## Which of the crystals of space group P-3m1 has the wanted density

This search goes through 14 crystals of space group P-3m1 for a density of 8.2 g/cm³, within 0.2 g/cm³. PBEsol calculations in Quantum ESPRESSO 7.5 treat one candidate at a time.

The mean atomic mass of each candidate is already known:

```json
[
  {"candidate": "GaIn2N3", "mean atomic mass (u)": 57},
  {"candidate": "Ge3SeS2", "mean atomic mass (u)": 60},
  {"candidate": "Hf4Al2CO", "mean atomic mass (u)": 99},
  {"candidate": "La2S3", "mean atomic mass (u)": 75},
  {"candidate": "LiSbTe2", "mean atomic mass (u)": 96},
  {"candidate": "TiAl2Ni3", "mean atomic mass (u)": 46},
  {"candidate": "Al2GaInO6", "mean atomic mass (u)": 33},
  {"candidate": "CoPt2Si6", "mean atomic mass (u)": 69},
  {"candidate": "Ca3TlCd2", "mean atomic mass (u)": 92},
  {"candidate": "CaZn2P2", "mean atomic mass (u)": 47},
  {"candidate": "Cd6SeS5", "mean atomic mass (u)": 76},
  {"candidate": "Pb3Te2Se", "mean atomic mass (u)": 159},
  {"candidate": "Ti3Nb3C4", "mean atomic mass (u)": 47},
  {"candidate": "Ca3P2", "mean atomic mass (u)": 36}
]
```

The choice is guided by earlier results for crystals of space group P-3m1: where the mean atomic mass is higher, the density is mostly higher as well. The first candidate is Ca3P2, with a density of 2.4 g/cm³. Since the value is too low, Pb3Te2Se is tried next for its higher mean atomic mass of 159 u. It gives 8.4 g/cm³. A match. Search finished after two runs.